Which of the films with (110) faces has the wanted surface energy

Which of 12 films with (110) faces has a surface energy of 2.3 J/m², within 0.1 J/m²? The surface energy is calculated with PET-OMat-S in UPET, one candidate at a time.

The table below lists the mean nearest-neighbour distance of each candidate, taken from earlier calculations.

| candidate | crystal structure | film | mean nearest-neighbour distance (Å) |
|---|---|---|---|
| AlFeCo2(110) | Heusler | 6.0 Å | 2.4237 |
| ZnGeAs2(110) | I-42d | 10.2 Å | 2.4518 |
| GdScSi2(110) | Amm2 | 8.4 Å | 2.6168 |
| HoSb(110) | rock salt | 4.3 Å | 2.9724 |
| MnAlNi2(110) | Heusler | 8.1 Å | 2.4517 |
| NbMn2Al(110) | Heusler | 6.4 Å | 2.5658 |
| K2BrCl(110) | P4/mmm | 6.6 Å | 3.1940 |
| ZrPtGe(110) | half-Heusler | 6.5 Å | 2.6115 |
| LiPd2Sn(110) | Heusler | 8.9 Å | 2.6716 |
| InP(110) | zinc blende | 8.4 Å | 2.5573 |
| GaSb(110) | zinc blende | 17.6 Å | 2.6824 |
| MnCo2Pd(110) | P4mm | 5.8 Å | 2.4593 |

Earlier results for films with (110) faces show that those with a larger mean nearest-neighbour distance mostly have a lower surface energy, and this guides the choice.

GdScSi2(110) is the first candidate. Its surface energy is 1.0 J/m². Since the result is too low, AlFeCo2(110) is chosen for its smaller mean nearest-neighbour distance (2.4237 Å). It gives 2.3 J/m². This matches the target of 2.3 J/m² within the tolerance, and after two runs the crystal sought has been found.